The target is a volume per atom of 15.25 Å³ within 0.60 Å³. Candidates are 11 crystals of three elements, calculated successively with PBE in GPAW. Already known for all candidates is the mean atomic mass, shown below.

| candidate | mean atomic mass (u) |
|---|---|
| CsTlI3 (Fm-3m) | 143.6 |
| CaMn3Te4 (P-3m1) | 89.4 |
| CoPt2Si6 (P-3m1) | 68.6 |
| Ta3NbP4 (Pm) | 95.0 |
| Ga2NiTe4 (P-42m) | 101.2 |
| Sc2AlBi3 (P-6m2) | 124.0 |
| BaSrF4 (P4/nmm) | 50.2 |
| TaNbC2 (Ama2) | 74.5 |
| K2NaCl3 (P-3m1) | 34.6 |
| In3As2N (I-4m2) | 84.7 |
| Li2ZnAl (Heusler) | 26.6 |

For crystals of three elements, earlier results link a higher mean atomic mass mostly to a larger volume per atom. This guides the selection.

The calculation begins with Ga2NiTe4 and yields 29.49 Å³. The result exceeds the target. Next is BaSrF4, with a lower mean atomic mass of 50.2 u, which yields 18.63 Å³. Joining the last two results by a straight line gives a mean atomic mass of about 34.3 u for the target. K2NaCl3, with 34.6 u, is nearest and gives 28.81 Å³. Contrary to the rule of thumb, K2NaCl3 moved the result away from the target. The mean atomic mass alone does not decide, and the search goes on. Since the value lies above the target, we turn to Li2ZnAl, whose mean atomic mass is lower at 26.6 u. It gives 15.14 Å³. This is the crystal sought, found after four runs.